Which of the crystals of space group Cc reaches the wanted band gap

Calculations with MS2 in GPAW 26.7.0 are used to find which of 8 crystals of space group Cc has a band gap of 1.8 eV. Candidates are taken one by one, and a deviation of up to 0.1 eV is accepted. The structures were relaxed with a different method, r2SCAN, before these calculations.

The table below gives the mean atomic mass of each candidate, known in advance.

| candidate | mean atomic mass (u) |
|---|---|
| Mg2SiGeO6 | 25 |
| Mg2TiGeO6 | 27 |
| Zn4Se3S | 66 |
| BaHfGe2Cl | 99 |
| Mg2HfGeO6 | 40 |
| AlGa2As3 | 65 |
| Mg2GeSnO6 | 34 |
| AlGa2P3 | 43 |

In crystals of space group Cc, as earlier results show, the band gap mostly falls as the mean atomic mass rises: a higher mean atomic mass goes with a smaller band gap. This guides the search.

Mg2GeSnO6 is calculated first. The result is 2.5 eV.

The value lies above the target, so the next candidate needs a higher mean atomic mass. AlGa2P3, with 43 u, gives 2.0 eV.

That is too high, so the next candidate has a higher mean atomic mass: Zn4Se3S, with 66 u. It gives 1.8 eV.

The result meets the target value 1.8 eV. This crystal is the one sought, found after three runs.